# A search over biaxial strain in the (001) plane for the wanted volume per atom of Y6ScGaN8 (P2/m)

Here is the question. At which biaxial strain in the (001) plane does the volume per atom of Y6ScGaN8 (P2/m) reach 12.87 Å³, within 0.05 Å³? We answer it with PBEsol calculations in Quantum ESPRESSO 7.5. The catch is that runs exist for -2.4, -1.2, 0, +1.2 and +2.4 % and for nothing in between.

We start at -1.2 %. The result is 13.11 Å³. Right now we are too high. From physics, stretching a crystal usually gives it more volume. So the next run should use -2.4 %. That run gives 12.87 Å³. That is close enough to the target. The search took two runs.